This section describes a search for the biaxial strain in the (0001) plane at which the calculated mean nearest-neighbour distance of CoO (R-3m) equals 2.123 Å within 0.001 Å. All runs used PBE as implemented in Quantum ESPRESSO 7.5. Runs are available at 0, +1, +2 and +3 % and at no other settings.

The initial setting of 0 % results in 2.108 Å.

The value obtained so far is too low. Since stretching a crystal usually moves its atoms apart, the next run was made at +2 %, which gives 2.118 Å.

From the last two runs, a linear estimate puts the target at approximately +3.0 %. At +3 %, the closest available setting, the value is 2.122 Å.

This meets the target within the tolerance, and the search is therefore complete.